The question is which of 10 crystals that contain gallium reaches a band gap of 1.07 eV, within 0.06 eV. Each candidate is calculated in turn, with LDA in CP2K 2026.2. The volume per atom of every candidate is known from earlier calculations:

```
candidate     structure  volume per atom (Å³)
YGaN2              P3m1                  14.3
Al2Ga3As5           R3m                  22.3
AlGaIn3As3P2         Cm                  24.2
Ga3InSe3S          P3m1                  24.0
Al2GaN3          I4/mmm                   8.5
GaInSb2N4            Pm                  16.1
Al2GaInP4         I-42m                  21.0
Ga2B2AsN3          Pmm2                  13.5
GaInSbP            Pmm2                  26.2
Ga2CdS4          spinel                  19.5
```

Guide for the search: in earlier results for crystals that contain gallium, the band gap is mostly smaller where the volume per atom is larger.

YGaN2 is calculated first. The band gap is 0.99 eV.

Below the target. Next candidate: Ga2B2AsN3, with a smaller volume per atom of 13.5 Å³. Result: 1.09 eV.

This crystal is the one sought. The search ends.